Solution: choosing among crystals that contain lithium by band gap

Using revPBE in Quantum ESPRESSO 7.5, we calculate the band gap of 11 crystals that contain lithium one by one until we find a band gap of 3.09 eV within 0.20 eV. Before the calculations, all structures were relaxed with a different method, PBEsol. As a guide we use the mean atomic mass, known for all candidates and listed below.

| candidate | structure | mean atomic mass (u) |
|---|---|---|
| LiAlSi2O6 | C2/c | 18.6 |
| Li2InAs | P4/mmm | 50.9 |
| Li2TaNbO6 | R-3 | 38.4 |
| NaLiAl2Si4O12 | C2 | 19.4 |
| Li4In2SbAs | P4/mmm | 56.8 |
| Li2AgP | P6_3/mmc | 38.2 |
| LiTaNCl | P-6m2 | 59.3 |
| NaLiTaNbO6 | C2 | 40.0 |
| LiNbS3 | R3c | 39.2 |
| NaLiNb2O6 | R3 | 31.2 |
| NaLiAl2O4 | C2/m | 18.5 |

In earlier work on crystals that contain lithium, crystals with a higher mean atomic mass mostly had a smaller band gap. We rely on this trend, within crystals that contain lithium, to pick the next candidate.

The first calculation, for Li4In2SbAs, gives 0.00 eV.

As the value falls short of the target, the next candidate is chosen with a lower mean atomic mass. This is Li2TaNbO6 (38.4 u), which yields 2.94 eV.

That makes it the crystal we set out to find.